For ZnSiBiP (R3m), the aim is to find the pressure at which the mean nearest-neighbour distance becomes 2.440 Å, within 0.001 Å. This was done with PBE, using GPAW. Keep in mind that we can run it at 0, 0.5, 1, 1.5 and 2 GPa, and at no other setting.

Starting at 0 GPa, the result was 2.455 Å. Up to now the value is too high. It is known that pressure usually brings the atoms closer together. Following that, the search moves on to 1 GPa, where the result is 2.440 Å. This result is close enough to 2.440 Å, so no further runs are needed. The search took two runs in total.